Which of 15 crystals of space group Cmmm has a Fermi velocity of 8.00 ×10⁵ m/s, within 0.20 ×10⁵ m/s? To answer this, the Fermi velocity of one candidate after another is calculated with LDA in VASP. For each candidate, the volume per atom has been computed before. The following table lists these values.

```
candidate  volume per atom (Å³)
Fe3Co                      10.4
Ag3Pt                      15.6
TiRe                       14.5
TiTaSi2                    14.6
FeCo                       10.5
NbSi                       15.2
ZrTiSi2                    15.6
Ni2CuRu                    11.1
CoRh                       12.2
ZrTi2O                     14.0
Ti2SiGe                    14.5
W2SiGe                     14.6
HfTiSi2                    15.3
Ag3Pd                      15.5
Mn3Co                      10.2
```

Previous work on crystals of space group Cmmm indicates that a larger volume per atom usually accompanies a higher Fermi velocity. This relation helps decide which candidate to try next. The first calculation, for NbSi, yields a Fermi velocity of 7.25 ×10⁵ m/s. The value is below the target. The next candidate therefore has a larger volume per atom: Ag3Pt, at 15.6 Å³, gives 8.04 ×10⁵ m/s. This is the crystal the search was looking for, so no further candidates need to be checked.